Using r2SCAN in GPAW 26.7.0, we calculate the density of states near the Fermi level of 14 crystals that contain titanium one by one until a value of 1.14 states/eV per atom, within 0.04 states/eV per atom, is found. Values of mean nearest-neighbour distance for all candidates, known from earlier calculations, are collected in the table below.

```json
[
  {"candidate": "Ba2TiTaO6", "structure": "P4/mmm", "mean nearest-neighbour distance (Å)": 2.1743},
  {"candidate": "TiAl3CuPt", "structure": "Amm2", "mean nearest-neighbour distance (Å)": 2.6851},
  {"candidate": "MgTi2Ga", "structure": "I-4m2", "mean nearest-neighbour distance (Å)": 2.7658},
  {"candidate": "Li2TiAl", "structure": "Heusler", "mean nearest-neighbour distance (Å)": 2.6763},
  {"candidate": "TiMo", "structure": "CsCl type", "mean nearest-neighbour distance (Å)": 2.7345},
  {"candidate": "TiRu", "structure": "CsCl type", "mean nearest-neighbour distance (Å)": 2.6595},
  {"candidate": "Ti2Al6Mo", "structure": "C222", "mean nearest-neighbour distance (Å)": 2.6533},
  {"candidate": "TiAl6Mo", "structure": "C2/m", "mean nearest-neighbour distance (Å)": 2.6822},
  {"candidate": "Ti2WSi2Ge4", "structure": "C2", "mean nearest-neighbour distance (Å)": 2.5933},
  {"candidate": "HfTi2TaSi4", "structure": "Pmmm", "mean nearest-neighbour distance (Å)": 2.5996},
  {"candidate": "TiCu", "structure": "WC type", "mean nearest-neighbour distance (Å)": 2.6982},
  {"candidate": "Ti2TaPd3Si3", "structure": "Amm2", "mean nearest-neighbour distance (Å)": 2.5011},
  {"candidate": "Ti3NbSi4", "structure": "Pmmm", "mean nearest-neighbour distance (Å)": 2.5989},
  {"candidate": "TiGe2", "structure": "I4/mmm", "mean nearest-neighbour distance (Å)": 2.7512}
]
```

For crystals that contain titanium, earlier results indicate that the density of states near the Fermi level is mostly higher where the mean nearest-neighbour distance is larger. This trend guides the search. The calculation begins with Li2TiAl and yields 0.55 states/eV per atom. Since the result falls short of the target, the next candidate has a larger mean nearest-neighbour distance. This is MgTi2Ga (2.7658 Å), which gives 1.16 states/eV per atom. This crystal meets the target, and no further candidates are examined.